**Finding a set density of states near the Fermi level among crystals of two elements**

Search over 16 crystals of two elements for a density of states near the Fermi level of 0.76 states/eV per atom, within 0.03 states/eV per atom. Method: LDA+SOC. Program: GPAW. One candidate per run. Relaxation of the structures was done earlier, with PBE. Known mean atomic mass for each candidate:

| candidate | structure | mean atomic mass (u) |
|---|---|---|
| WN | WC type | 99 |
| HfW2 | cubic Laves | 182 |
| MoP | WC type | 63 |
| ZrC | rock salt | 52 |
| Si3C | P-4m2 | 24 |
| NbC | rock salt | 52 |
| Ta2Se | P4/nmm | 147 |
| TiCu | R-3m | 56 |
| MoN | WC type | 55 |
| NbN | WC type | 53 |
| TaC | rock salt | 96 |
| Mg2Sn | antifluorite | 56 |
| NbCu | R-3m | 78 |
| SrSi2 | I4_1/amd | 48 |
| Pt3W | I4/mmm | 192 |
| TiC | rock salt | 30 |

Trend for crystals of two elements: higher mean atomic mass, mostly higher density of states near the Fermi level. Used to guide the search.

The first candidate is MoP. Its density of states near the Fermi level is 0.41 states/eV per atom. This is too low. The next candidate is TaC, whose mean atomic mass is higher, at 96 u. It gives 0.33 states/eV per atom. The result for TaC moved away from the target, against the rule of thumb. So the mean atomic mass is not all that counts. The search goes on. Being below the target, the result points toward a higher mean atomic mass, so we calculate HfW2 (182 u) and find 0.49 states/eV per atom. Below the target. A higher mean atomic mass is needed, so Pt3W comes next, with 192 u. Its result is 0.74 states/eV per atom. This is the one that was looked for, with the target of 0.76 states/eV per atom met.